## Density across crystals that contain tantalum: a targeted search

Target: a density of 13.207 g/cm³ ± 0.400 g/cm³. Candidates: 10 crystals that contain tantalum. Method: PBE, VASP, one candidate per run. Below is the known mean atomic mass of every candidate.

```
candidate            mean atomic mass (u)
ZrHfTaNb2N5 (Imm2)                     71
Na6TaNbO16 (C2)                        28
TaCoW (P3m1)                          141
HfTaSi (Amm2)                         129
TaCu3Se3S (R3m)                        80
TaGeSn2O8 (I-42m)                      52
Ta7Nb (Im-3m)                         170
TaC (R3m)                              96
Li4TaNb3Ge4O20 (Pm)                    34
Ta2Nb3P5 (R-3m)                        80
```

Earlier work on crystals that contain tantalum shows that a higher mean atomic mass is mostly found together with a higher density, and this is used to direct the search.

First to be calculated is Li4TaNb3Ge4O20, with 4.511 g/cm³. Too low. Moving to a higher mean atomic mass, the search takes HfTaSi, whose mean atomic mass is 129 u, and obtains 12.205 g/cm³. On a linear estimate the target corresponds to a mean atomic mass of about 141 u. Among those left, TaCoW lies closest with 141 u. Its result is 15.313 g/cm³. After three runs, the search was stopped. The selection rule, applied to the data collected, places the required mean atomic mass between 129 u and 141 u. No untried candidate lies within these bounds. Nearest result: HfTaSi, with 12.205 g/cm³.